# Matching a wanted band gap among crystals that contain antimony

Which of 16 crystals that contain antimony has a band gap of 1.1 eV, within 0.1 eV? We calculate the band gap of one candidate at a time with r2SCANh in VASP. We take the structures as relaxed with PBEsol and do not relax them again.

The following table gives the known mean atomic mass of each candidate.

\begin{tabular}{lrr}
\hline
candidate & structure & mean atomic mass (u) \\
\hline
GaIn3Sb4 & P-43m & 112.7 \\
Al8SbAsP6 & R3m & 37.4 \\
Li3Sb & Fm-3m & 35.6 \\
Al3InSb3As & R3m & 79.5 \\
Al4Sb3As & P-43m & 68.5 \\
BaNaCeSbO6 & F-43m & 51.8 \\
In4Sb3As & P-43m & 112.4 \\
Al4SbP3 & R3m & 40.3 \\
SbAs3 & Pm & 86.6 \\
Ga3InSb4 & P-43m & 101.4 \\
AlIn3Sb3As & R3m & 101.5 \\
Al2In2Sb3As & Cmm2 & 90.5 \\
NaSbF6 & Fm-3m & 32.3 \\
Ga3SbAs2 & P3m1 & 80.1 \\
GaInSb2 & R3m & 107.0 \\
ScPb2SbO6 & Fm-3m & 67.7 \\
\hline
\end{tabular}

Earlier data on crystals that contain antimony suggest that the mean atomic mass and the band gap move apart: a higher mean atomic mass mostly comes with a smaller band gap. The choice of candidates follows this.

The first candidate is AlIn3Sb3As, and its band gap comes out at 0.9 eV. Since the value lies below the target, we choose Ga3InSb4 for its lower mean atomic mass, 101.4 u. Its result is 0.7 eV. The result for Ga3InSb4 moves away from the target, against the rule of thumb, so the mean atomic mass is not all that counts. The search continues. To raise the value, we try Al2In2Sb3As, with a mean atomic mass of 90.5 u, which is lower. It returns 1.1 eV. That matches the target of 1.1 eV, and the search ends after three runs.